Which of 12 crystals that contain scandium has a band gap of 1.386 eV, within 0.100 eV? The band gap is calculated with RPBE in GPAW, one candidate at a time. The structures were not relaxed with the same method: that step was done earlier with PBEsol.

We already know the mean atomic mass of all candidates:

| candidate | mean atomic mass (u) |
|---|---|
| Sc2Si2O7 (C2/m) | 23 |
| ScFe2BiO6 (R3) | 46 |
| ScAl2GaO6 (R3) | 26 |
| ScInSiGeO7 (P1) | 34 |
| Sc3InO6 (Pc) | 35 |
| Ba2ScTaO6 (Pmm2) | 60 |
| ScAlInN3 (P2_1) | 38 |
| ScAlInN3 (Imm2) | 38 |
| Sc3GaO6 (R3) | 30 |
| ScAlB2N4 (P3m1) | 19 |
| ScAlBi2O6 (P-6m2) | 59 |
| ScAlGa2In2N6 (Cm) | 44 |

Earlier calculations on crystals that contain scandium show that the band gap mostly decreases as the mean atomic mass increases. This rule, which we apply only to crystals that contain scandium, guides the choice.

For the first candidate, ScInSiGeO7, we obtain a band gap of 3.572 eV. We are above the target, so we move to ScFe2BiO6, with a higher mean atomic mass of 46 u. Its result is 0.000 eV. We are below the target, so we move to ScAlInN3 (P2_1), with a lower mean atomic mass of 38 u. Its result is 2.539 eV. A straight line through the last two results puts the target at a mean atomic mass of about 42 u. Of the remaining crystals, ScAlGa2In2N6 comes nearest (44 u), and it gives 1.430 eV. The result fits the target of 1.386 eV, so this is the crystal we wanted. In all, the search took four runs.